This search goes through 11 crystals with the half-Heusler structure to find a minimum direct gap of 1.6 eV, within 0.1 eV. One candidate is calculated at a time, using G0W0@PBE in VASP 6.6.1. The structures come from an earlier relaxation with PBE.

For each candidate, the mean atomic mass is already available:

```
candidate,mean atomic mass (u)
TiCoSb,76.2
NbFeSb,90.2
TiNiSn,75.1
ZrPtSn,135.0
LiZnP,34.4
KNaO,26.0
LiMgAs,35.4
NaLiO,15.3
HfPtGe,148.7
VCoSi,46.0
ScNiBi,104.2
```

The search relies on a trend seen in earlier results for crystals with the half-Heusler structure. Those with a higher mean atomic mass mostly have a smaller minimum direct gap.

First comes LiZnP, with a minimum direct gap of 2.2 eV.

The value lies above the target, so the next candidate needs a higher mean atomic mass. VCoSi, with 46.0 u, gives 1.8 eV.

That is too high, so the next candidate has a higher mean atomic mass: TiNiSn, with 75.1 u. It gives 1.6 eV.

That settles it: this is the crystal that was looked for.